# Solution sheet: electronic permittivity of crystals of space group Pm-3m

We look for a crystal with an electronic permittivity of 5.43, allowing 0.10. There are 9 candidates, all crystals of space group Pm-3m. The calculations use PBEsol in Quantum ESPRESSO 7.5, one candidate at a time.

We already have the band gap of each candidate from earlier calculations. They are listed below.

| candidate | band gap (eV) |
|---|---|
| Rb4IF3 | 4.3 |
| Rb4ClF3 | 5.1 |
| NaLi3I4 | 4.0 |
| Ca3PCl3 | 1.7 |
| Rb4I3Br | 3.9 |
| Rb3KH4 | 2.4 |
| Mg3BiH3 | 1.0 |
| Rb4BrF3 | 4.8 |
| K4BrF3 | 5.1 |

Earlier results for crystals of space group Pm-3m show that a larger band gap mostly goes with a lower electronic permittivity. We use this to choose.

1. Start with Rb4BrF3. The result is 2.21.
2. The result is below the target. We pick a crystal with a smaller band gap. This is Ca3PCl3, at 1.7 eV. It gives 4.66.
3. Draw a straight line through the last two results. It meets the target at a band gap of about 0.7 eV. So we try Mg3BiH3, whose band gap is 1.0 eV. It gives 7.73.

Answer: none. After three runs, the wanted band gap should fall between 1.0 eV and 1.7 eV. None of the remaining candidates has a band gap in that interval. The nearest result was Ca3PCl3's, at 4.66.